Sought: the pressure that gives BeS (zinc blende) a volume per atom of 13.700 Å³ ± 0.050 Å³. Method: PBE+D4. Program: VASP. Calculations are available only at 0, 3, 6 and 9 GPa.

Run 1: 0 GPa, result 14.067 Å³. The result is too high. The next setting, 6 GPa, was taken on the side indicated by the fact that pressure lowers the volume per atom. It gave 13.318 Å³.

A straight line through the last two runs reaches the target at about 2.9 GPa. The nearest available setting is 3 GPa, which gives 13.669 Å³. This meets the target within the tolerance. No further runs were made.

The table below gives every run in chronological order.

| pressure (GPa) | volume per atom (Å³) |
|---|---|
| 0 | 14.067 |
| 6 | 13.318 |
| 3 | 13.669 |